Here we look for a crystal with a Young's modulus of 295.9 GPa, within 10.0 GPa, among 9 crystals of space group R-3m that contain nitrogen. One candidate at a time is calculated with PBEsol using VASP. Earlier calculations give the formation energy of each candidate, listed in the table below.

| candidate | formation energy (eV/atom) |
|---|---|
| ZnGeN2 | 0.055 |
| NaNbN2 | -0.926 |
| YHfN2 | -1.998 |
| ZrTiN2 | -1.913 |
| Li4BrN | -0.853 |
| YSc2InN4 | -1.436 |
| Sr2BIN2 | -1.387 |
| LaZrN2 | -1.740 |
| NaTaN2 | -1.024 |

Since earlier results for crystals of space group R-3m that contain nitrogen show that a higher formation energy mostly comes with a lower Young's modulus, the formation energy gives us a hint about where to look. The first candidate is Sr2BIN2, and its Young's modulus comes out as 43.6 GPa. Because the result is too low, we choose YHfN2, whose formation energy of -1.998 eV/atom is lower. Its result is 401.5 GPa. Using a straight line through the two latest results, the estimate is a formation energy of about -1.818 eV/atom. Of the candidates left, LaZrN2 (-1.740 eV/atom) is closest, and its result is 305.2 GPa. Here we have found the crystal we wanted, after three runs.